The task is to locate the biaxial strain in the (001) plane for which the band gap of Ag4Br3Cl (Pm-3m) equals 0.268 eV, with a tolerance of 0.008 eV. All runs use LDA in FLEUR MaX-R8.1. For the relaxation of the structures, which was done first, PBE was used. Because the runs were restricted to -2.4, -1.6, -0.8 and 0 %, intermediate settings are not considered here.

At 0 %, the initial calculation yields 0.324 eV. Because the opening run at the extreme end of the range already produced a value above the target, the search could move in one direction only. At -1.6 % the result was 0.216 eV. The last two runs, joined by a straight line, point to roughly -0.83 %. Since -0.8 % is the nearest setting available, it is calculated next and gives 0.271 eV. This lies within the tolerance, and the search ends.

The following table collects every run described in this article, arranged in the sequence in which it was performed.

| strain (%) | band gap (eV) |
|---|---|
| 0 | 0.324 |
| -1.6 | 0.216 |
| -0.8 | 0.271 |